The question is which biaxial strain in the (100) plane brings the net spin moment per atom of Fe4Ni (C2/m) to 2.170 μB, within 0.009 μB. Runs with PBE in the unnamed plane-wave code are used to find it. The available runs cover the settings -1.5, 0, +1.5 and +3 %. No other setting can be run.

A first calculation is made at 0 %. It yields 2.093 μB. The value falls short of the target. A second setting, +1.5 %, is tried to see how the result responds. It gives 2.169 μB. This result lies within the tolerance, so the search ends here.